### Finding the strain along [111] under uniaxial stress at which CoSi2 (fluorite) reaches a set mean nearest-neighbour distance

The question is at which strain along [111] under uniaxial stress the mean nearest-neighbour distance of CoSi2 (fluorite) comes to 2.28 Å, within 0.01 Å. The runs use CHGNet 0.3.0 in the chgnet package. Runs are possible only at -3, -2, -1 and 0 %.

Run 1 is at 0 %. It gives 2.32 Å. Result so far: too high. From physics, stretching a crystal usually moves its atoms apart. The search therefore continues with -1 %, which gives 2.31 Å.

The value moved toward the target but did not reach it. So the run at -2 % goes further. It gives 2.28 Å. This lies within the tolerance. The search is complete after three runs.

The table gives every run in sequence.

<table>
<tr><th>strain (%)</th><th>mean nearest-neighbour distance (Å)</th></tr>
<tr><td>0</td><td>2.32</td></tr>
<tr><td>-1</td><td>2.31</td></tr>
<tr><td>-2</td><td>2.28</td></tr>
</table>